# Finding the biaxial strain in the (111) plane that gives BeSe (zinc blende) a target density

At which biaxial strain in the (111) plane does the density of BeSe (zinc blende) come to 4.485 g/cm³, within 0.010 g/cm³? This is determined here with PBEsol calculations carried out in VASP 6.6.1. Only the settings -3, -2, -1 and 0 % are available for the runs.

Starting at -1 %, the calculation returns 4.387 g/cm³. Stretching a crystal usually lowers its density, as is known from physics. With the current value too low, this fixes the side on which the next setting lies, and -2 % was therefore run. Its result was 4.458 g/cm³.

Since the target has not yet been reached but the direction is correct, the next calculation goes further, to -3 %, and gives 4.531 g/cm³. The search ends without a setting that meets the target of 4.485 g/cm³. It lies between the results of -3 % and -2 %, two neighbouring settings, and neither is close enough. The nearer one is -2 %, which gives 4.458 g/cm³. Joining the two results by a straight line, one would expect to reach the target at about -2.4 %.

The table below lists all of the runs described above, in the order in which they were carried out.

```
strain (%)	density (g/cm³)
-1	4.387
-2	4.458
-3	4.531
```